# Matching a required minimum direct gap within a set of crystals of space group I4/m

This record covers a search among 11 crystals of space group I4/m for a minimum direct gap of 3.22 eV within 0.10 eV. The minimum direct gap of each candidate was calculated individually, using HSE06@PBE in GPAW. Structural relaxation had been done separately, with PBE.

The candidates and their known mean atomic mass were as follows.

```json
[
  {"candidate": "Tl2Te5", "mean atomic mass (u)": 149.5},
  {"candidate": "Sr2ZrHfO6", "mean atomic mass (u)": 54.1},
  {"candidate": "Ca4ZnO5", "mean atomic mass (u)": 30.6},
  {"candidate": "Mg4ZnSe5", "mean atomic mass (u)": 55.7},
  {"candidate": "Ca2TaBiO6", "mean atomic mass (u)": 56.6},
  {"candidate": "Ca2MgMoO6", "mean atomic mass (u)": 29.6},
  {"candidate": "Ga2Te5", "mean atomic mass (u)": 111.1},
  {"candidate": "Ba2CaTeO6", "mean atomic mass (u)": 53.8},
  {"candidate": "Sr2BiAsO6", "mean atomic mass (u)": 55.5},
  {"candidate": "Sr2PtSO6", "mean atomic mass (u)": 49.8},
  {"candidate": "In2Te5", "mean atomic mass (u)": 123.9}
]
```

The choice was guided by earlier results for crystals of space group I4/m, among which a higher mean atomic mass mostly went with a smaller minimum direct gap. The first candidate was Tl2Te5, with a minimum direct gap of 0.62 eV. Too low. The next candidate, Ga2Te5, had a lower mean atomic mass (111.1 u) and gave 1.58 eV. A linear estimate from the last two results placed the target near a mean atomic mass of 45.5 u. The closest remaining candidate, Sr2PtSO6 at 49.8 u, returned 3.16 eV. The result met the target of 3.22 eV within the tolerance, so this was the crystal being sought.